Our goal is a Fermi velocity of 4.873 ×10⁵ m/s, within 0.100 ×10⁵ m/s, among 13 crystals of space group P3m1 that contain nitrogen. We compute the Fermi velocity of one candidate after another with PBE in FLEUR MaX-R8.1. The structures come from an earlier relaxation with PBEsol. We already know the mean atomic mass of every candidate, as the table shows.

<table>
<tr><th>candidate</th><th>mean atomic mass (u)</th></tr>
<tr><td>HfRuN2</td><td>77</td></tr>
<tr><td>VWCN</td><td>65</td></tr>
<tr><td>CrWCN</td><td>65</td></tr>
<tr><td>TiWN</td><td>82</td></tr>
<tr><td>NbMoCN</td><td>54</td></tr>
<tr><td>B2SbN</td><td>39</td></tr>
<tr><td>ZrNbN2</td><td>53</td></tr>
<tr><td>In2AsN</td><td>80</td></tr>
<tr><td>NbAlCN</td><td>36</td></tr>
<tr><td>NbMoN2</td><td>54</td></tr>
<tr><td>HfTiCN</td><td>63</td></tr>
<tr><td>TaWN</td><td>126</td></tr>
<tr><td>In2SbN</td><td>91</td></tr>
</table>

For crystals of space group P3m1 that contain nitrogen, earlier results link a higher mean atomic mass to a higher Fermi velocity in most cases. We let this steer the search. We start with NbMoCN, whose Fermi velocity comes out at 3.697 ×10⁵ m/s. The value is too low. Next comes In2AsN, whose mean atomic mass of 80 u is higher, and it gives 3.935 ×10⁵ m/s. The result falls short, so we pick In2SbN, whose mean atomic mass is higher at 91 u. We obtain 4.837 ×10⁵ m/s. The result lies within the tolerance of the target, which makes this the crystal we seek.